Searching crystals that contain fluorine for a chosen longitudinal speed of sound

Using PET-OMAD-S in UPET 0.3.1, we calculate the longitudinal speed of sound of 11 crystals that contain fluorine one at a time until one reaches 3.5 km/s, within 0.1 km/s. We already know the mean atomic mass of every candidate, as the table shows.

\begin{tabular}{lr}
\hline
candidate & mean atomic mass (u) \\
\hline
KAuF4 (I4/mcm) & 52.01 \\
CaZnAsF (P4/nmm) & 49.84 \\
K2MgZnF6 (Fm-3m) & 28.19 \\
BaCuSF (P4/nmm) & 62.98 \\
SrCa3F8 (Pm-3m) & 29.99 \\
Cs2NaYF6 (Fm-3m) & 49.17 \\
CaF2 (fluorite) & 26.02 \\
Ba3PbF8 (Pm-3m) & 64.26 \\
Cs3LiF4 (Pm-3m) & 60.21 \\
NaF (rock salt) & 20.99 \\
HgF2 (fluorite) & 79.53 \\
\hline
\end{tabular}

The choice follows a trend seen in earlier results for crystals that contain fluorine. Those with a higher mean atomic mass mostly have a lower longitudinal speed of sound.

The first candidate is CaF2. It gives 6.6 km/s. That is too high, so we turn to a crystal with a higher mean atomic mass: Ba3PbF8, with 64.26 u. It gives 3.8 km/s. Since the value lies above the target, we move to a higher mean atomic mass and take HgF2, at 79.53 u. It yields 3.5 km/s. So this is the crystal we want. The search takes three runs in total.